## A search of crystals that contain rhodium for a given density of states near the Fermi level

Among 10 crystals that contain rhodium, one is to be found whose density of states near the Fermi level equals 0.635 states/eV per atom within a tolerance of 0.050 states/eV per atom. The candidates are calculated one after another, with LDA in Elk. The crystal structures had been relaxed with PBEsol before these calculations were made. The mean atomic mass of each candidate is already known and is listed below.

```json
[
  {"candidate": "PtRh", "structure": "R-3m", "mean atomic mass (u)": 149.0},
  {"candidate": "ScRh3B", "structure": "Pm-3m", "mean atomic mass (u)": 72.9},
  {"candidate": "Pt3Rh", "structure": "Cmmm", "mean atomic mass (u)": 172.0},
  {"candidate": "YRh", "structure": "CsCl type", "mean atomic mass (u)": 95.9},
  {"candidate": "RhRu", "structure": "R-3m", "mean atomic mass (u)": 102.0},
  {"candidate": "TiRh2W", "structure": "P4/mmm", "mean atomic mass (u)": 109.4},
  {"candidate": "Al2RhRu", "structure": "P4/mmm", "mean atomic mass (u)": 64.5},
  {"candidate": "Li2InRh", "structure": "F-43m", "mean atomic mass (u)": 57.9},
  {"candidate": "Al2NiRh", "structure": "P4/mmm", "mean atomic mass (u)": 53.9},
  {"candidate": "YRh3B", "structure": "Pm-3m", "mean atomic mass (u)": 81.7}
]
```

Earlier results for crystals that contain rhodium show a tendency for a higher mean atomic mass to go with a higher density of states near the Fermi level, and this tendency guides the search.

For Li2InRh, taken first, the density of states near the Fermi level comes out as 0.354 states/eV per atom.

A value below the target calls for a crystal with a higher mean atomic mass. The choice falls on YRh3B (81.7 u), which yields 0.684 states/eV per atom.

The search is concluded here, as this crystal gives the required value.